Task: which of 9 crystals that contain selenium has a maximum atomic spin moment of 4.649 μB, within 0.080 μB? We calculate the maximum atomic spin moment with PBE in CP2K 2026.2, one candidate at a time.

For each candidate, the volume per atom is known from earlier work. Here are the values.

| candidate | volume per atom (Å³) |
|---|---|
| Cr2CuSe4 (spinel) | 20.4 |
| CrAgSe2 (R3m) | 21.7 |
| MnCdSe2 (P3m1) | 28.0 |
| MnCdTeSe (I-4m2) | 31.0 |
| BaV2PbSe6 (P-6m2) | 25.2 |
| MnCd5Te4Se2 (Cm) | 33.4 |
| Fe2SeS (P2_1/m) | 15.7 |
| Al4FeHgSe8 (F-43m) | 22.8 |
| MgMnSe2 (P-4m2) | 26.5 |

Which candidate comes next? For crystals that contain selenium, earlier results help. A larger volume per atom there mostly means a larger maximum atomic spin moment. The first candidate is Cr2CuSe4. The calculation gives 3.233 μB. The result is too low. Next comes a crystal with a larger volume per atom. We take MgMnSe2 (26.5 Å³) and get 4.633 μB. This value is close enough to 4.649 μB. We have found our crystal.